The goal is to find the pressure that brings the lattice parameter c of TaNbN2 (P-6m2) to 5.543 Å, with a tolerance of 0.003 Å. Each run is a vdW-DF-C09 calculation in SIESTA. In this exercise, calculations are limited to 0, 3, 6 and 12 GPa.

The calculation at 0 GPa comes out at 5.574 Å. The current value is too high. We know that pressure usually shortens the lattice parameters. That points to 3 GPa as the next setting, and it gives 5.558 Å. A linear estimate based on the last two runs points to about 5.8 GPa. We take the nearest available setting, 6 GPa, which gives 5.543 Å. That is close enough to the target of 5.543 Å, and we stop after three runs.